For Cd2TeS (P3m1), the question is which biaxial strain in the (0001) plane gives a mean nearest-neighbour distance of 2.613 Å within 0.002 Å. Each run is a PBEsol calculation in VASP 6.6.1. The entries for this crystal cover 0, +1.5, +3 and +4.5 % and no other settings.

A first calculation at 0 % yields 2.600 Å. So far the value is too low. It is known that stretching a crystal usually moves its atoms apart. Accordingly +3 % is tried next and yields 2.624 Å. A straight line through the last two runs reaches the target at about +1.6 %. The nearest available setting, +1.5 %, gives 2.612 Å. This is within the tolerance of the target, and the search ends after three runs.